## Finding a target band gap among crystals that contain arsenic

Among 11 crystals that contain arsenic, one with a band gap of 0.9 eV, within 0.1 eV, was sought. Each candidate was calculated in turn with HSE06 in VASP. The structures used here had first been relaxed with r2SCAN.

The following table lists the mean atomic mass of each candidate, which was known before any calculation.

```
candidate         structure  mean atomic mass (u)
In3As2N                Imm2                    85
Zn4Sn4Sb2AsP5            P1                    76
Al4As3P                 R3m                    45
In4Sb3As              P-43m                   112
Al2In2AsP3              R3m                    56
GaAs               wurtzite                    72
CdAgAsS3                 Cc                    65
Ga2B2Sb3As               Pm                    75
Al2Ga6AsP7             P3m1                    48
Pd3PtAs8                R-3                    93
ScNiAs         half-Heusler                    60
```

Candidates were chosen using a trend seen in earlier results for crystals that contain arsenic, where a higher mean atomic mass mostly came with a smaller band gap.

First, GaAs was calculated, giving 1.4 eV.

This was too high, so a crystal with a higher mean atomic mass came next: In3As2N, with a mean atomic mass of 85 u. It gave 0.0 eV.

The straight line through the two latest results met the target at a mean atomic mass of about 77 u, and Zn4Sn4Sb2AsP5, at 76 u, was the nearest candidate left. It gave 1.0 eV.

The search ended here, since this crystal was the one being looked for.